Using PBE in VASP, we calculate the elastic constant C12 of 12 crystals of space group P-43m one after the other until one of them comes within 5.0 GPa of 73.4 GPa.

We start from results that are already available. Earlier calculations give the following values of mean nearest-neighbour distance for the candidates.

```
candidate    mean nearest-neighbour distance (Å)
Al4Sb3As                                    2.59
In4AsN3                                     2.28
Hf3SiO8                                     1.91
SrLi3AlTe4                                  2.79
Mg3ZnSe4                                    2.54
Zr4Co4Sb3As                                 2.60
Si7Sn                                       2.41
Si3C5                                       1.75
GeC7                                        1.65
SrLi3GaTe4                                  2.80
SrLi3InTe4                                  2.90
NbAg3Se4                                    2.55
```

In crystals of space group P-43m, as earlier results show, the elastic constant C12 mostly decreases as the mean nearest-neighbour distance becomes larger. This served as our guide in the search.

We start with SrLi3InTe4, which gives 20.2 GPa. The last result falls short, so we go to Mg3ZnSe4, where the mean nearest-neighbour distance is smaller (2.54 Å). The calculation gives 40.6 GPa. A linear estimate from the last two results gives a mean nearest-neighbour distance of about 1.96 Å. The closest remaining candidate is Hf3SiO8, at 1.91 Å. It gives 160.3 GPa. A straight-line estimate through the latest two results gives a mean nearest-neighbour distance of about 2.37 Å. Of the candidates not yet calculated, Si7Sn lies nearest, at 2.41 Å, and yields 51.2 GPa. The next candidate is chosen with a straight line through the last two results, which meets the target at a mean nearest-neighbour distance of about 2.31 Å. This is closest to In4AsN3 (2.28 Å), which gives 76.0 GPa. Since this crystal meets the target, we stop here.